The aim is to find the pressure at which Na2HgO2 (I4/mmm) has a band gap of 1.397 eV, within 0.020 eV. Each run is a PBEsol calculation in VASP 6.6.1. A run can be set up at 0, 2.5, 5 and 7.5 GPa, but not at any other setting.

At 2.5 GPa, the first value is 1.603 eV. The result is too high, but a single run does not show the direction. The next run, at 5 GPa, gives 1.490 eV. A linear estimate from the last two runs points to about 7.1 GPa. The closest setting on offer is 7.5 GPa. It gives 1.391 eV. This is within the tolerance. The search is complete.